At which strain along [001] under uniaxial stress does the density of ZrTa2C3 (P2_1/m) equal 11.760 g/cm³, within 0.006 g/cm³? PBEsol calculations in the unnamed code are used to answer this. Runs are available at -1, -0.5, 0, +0.5 and +1 % and at no intermediate or further settings.

At 0 %, the first calculation gives 11.818 g/cm³.

Because stretching a crystal usually lowers its density, a value that is too high indicates which side to search. The next setting was +1 %, and the result was 11.761 g/cm³. This meets the target within the tolerance. The search stops here, with two runs made in total.